Search for the biaxial strain in the plane normal to [001] at which PtS (P4_2/mmc) reaches a target width of the top valence band

This section describes a search for the biaxial strain in the plane normal to [001] that brings the width of the top valence band of PtS (P4_2/mmc) to 1.16 eV, with a tolerance of 0.01 eV. All runs use PBEsol in the unnamed code. The available settings are limited to 0, +0.6, +1.2, +1.8, +2.4 and +3 %, and no runs are possible at other values.

The initial setting is 0 %, for which the calculation gives 1.62 eV. The first run was made at the extreme setting of the range, and the value obtained there was too high. Only settings on one side remain, so +1.2 % is run next. It gives 1.38 eV.

The last two runs are joined by a straight line, which meets the target at roughly +2.30 %. A run at +2.4 %, the nearest available setting, yields 1.16 eV. The target is thereby met within the tolerance, so no further runs are made.